Calculations with PET-OMAD-S, performed in UPET, are used to determine the share of In replaced by Al at which GaIn3Te4 (I-42m) attains a density of 5.691 g/cm³, to within 0.060 g/cm³. The set of settings at which calculations were possible is limited to 0, 33.3, 66.7 and 100 %.

At 100 %, the initial run yields 5.279 g/cm³. A value that is too low at an extreme setting leaves only one direction open. Accordingly, 66.7 % was examined next, and it gave 5.683 g/cm³. With this result inside the tolerance, the search is complete after two runs.